How the share of Te replaced by S sets the lattice parameter c of FeTe2 (Pnnm)

We want to find the share of Te replaced by S at which the lattice parameter c of FeTe2 (Pnnm) reaches 3.440 Å, within 0.030 Å. To answer this, we run SevenNet-l3i5 calculations in SevenNet. Only the following settings can be computed: 0, 25, 50, 75 and 100 %.

Our starting point is 25 %. There the result is 3.708 Å.

The value is above the target. With only one run we cannot yet tell the direction, so we try 0 % next, which gives 3.898 Å.

A linear estimate from the last two runs points to about 60 %. The nearest setting we can use is 50 %, and it gives 3.529 Å.

The direction was right, but the target is not yet reached. Going on to 75 %, we obtain 3.461 Å.

This is within the tolerance, so the search ends here.

For reference, here are all of these runs again, in the order in which they were made.

```
share replaced (%),c (Å)
25,3.708
0,3.898
50,3.529
75,3.461
```